## Crystals of space group P3m1 that contain sulfur screened for a target formation energy

We search 10 crystals of space group P3m1 that contain sulfur for a formation energy of −1.0082 eV/atom, within 0.0300 eV/atom. Each candidate needs its own calculation. These use PET-OMAD-S in UPET.

We already have the mean atomic mass of each candidate. The table shows these values.

```json
[
  {"candidate": "CaZn3S4", "mean atomic mass (u)": 45.6},
  {"candidate": "Zn2SeS", "mean atomic mass (u)": 60.4},
  {"candidate": "MgCu3Se2S2", "mean atomic mass (u)": 54.6},
  {"candidate": "Cd3Hg3SeS5", "mean atomic mass (u)": 98.2},
  {"candidate": "Mg2SeS", "mean atomic mass (u)": 39.9},
  {"candidate": "Ba3AsPS8", "mean atomic mass (u)": 59.6},
  {"candidate": "InBiS", "mean atomic mass (u)": 118.6},
  {"candidate": "Zn2Hg2TeS3", "mean atomic mass (u)": 94.5},
  {"candidate": "CdPbS2", "mean atomic mass (u)": 95.9},
  {"candidate": "BePb2SeS2", "mean atomic mass (u)": 94.4}
]
```

For crystals of space group P3m1 that contain sulfur, earlier results link two properties. A higher mean atomic mass mostly comes with a higher formation energy. We pick candidates with this in mind. We begin with Mg2SeS, which gives −1.3138 eV/atom. This is too low. So we pick a crystal with a higher mean atomic mass: Zn2SeS, with 60.4 u. It gives −0.7370 eV/atom. By a straight line through the last two results, we need a mean atomic mass of about 50.8 u. MgCu3Se2S2 has 54.6 u, the nearest value left. Its result is −0.3576 eV/atom. Here the rule of thumb does not hold. The result for MgCu3Se2S2 went the wrong way. The mean atomic mass is not the only thing that counts. We try further candidates. We are above the target. Next is CaZn3S4, with a lower mean atomic mass of 45.6 u. Its result is −1.0265 eV/atom. The result is close enough to the target. This crystal is the answer.